Matching a target formation energy within a set of crystals of space group Pmmm that contain hydrogen

The task is to find, among 9 crystals of space group Pmmm that contain hydrogen, a crystal whose formation energy is −0.44 eV/atom within 0.03 eV/atom. We use PBEsol in GPAW and calculate one candidate after the other.

For each candidate, the volume per atom is known from earlier calculations, as shown in the table.

```
candidate  volume per atom (Å³)
CdSnH3F3                 16.713
ScTaH2                   11.133
ZrTiH2                   11.159
CdSiH3F3                 13.839
TiCdH3F3                 15.006
CdGeH3F3                 14.427
NaMgHBr2                 20.773
NaLi3H4                   9.502
CdPbH3F3                 17.861
```

We pick candidates with one trend in mind. In earlier results for crystals of space group Pmmm that contain hydrogen, a larger volume per atom mostly came with a lower formation energy. For ScTaH2, our first candidate, the calculation gives −0.35 eV/atom. The value is too high, so we choose ZrTiH2, which has a larger volume per atom of 11.159 Å³. The calculation gives −0.45 eV/atom. That meets the target of −0.44 eV/atom within the tolerance, so this is the crystal we wanted.